Problem: which of 11 crystals of space group P3m1 that contain nitrogen has a minimum direct gap of 1.1 eV, to within 0.1 eV? We calculate the minimum direct gap with G0W0@PBE in VASP, one candidate at a time. The structures used here were not relaxed with the same method: they had been relaxed with PBEsol beforehand. The table lists the mean atomic mass of the candidates, which is known in advance.

| candidate | mean atomic mass (u) |
|---|---|
| ScAlN2 | 25.0 |
| AlGa2N3 | 34.7 |
| ScGa2InN4 | 44.4 |
| Ga2InN3 | 49.4 |
| LaAlInN3 | 53.8 |
| YScGaN3 | 40.9 |
| ScAl2N3 | 23.5 |
| AlIn2N3 | 49.8 |
| ScAlInN3 | 38.1 |
| Al5InN6 | 27.8 |
| YAlInN3 | 45.5 |

What we know from crystals of space group P3m1 that contain nitrogen is that a higher mean atomic mass tends to come with a smaller minimum direct gap. The choice of candidates follows from this.

Our first candidate, Al5InN6, gives 2.7 eV.

That is too high, so the next candidate has a higher mean atomic mass: YScGaN3, with 40.9 u. It gives 2.6 eV.

The value exceeds the target, so LaAlInN3, with a higher mean atomic mass of 53.8 u, comes next and gives 1.1 eV.

So this is the crystal we were looking for.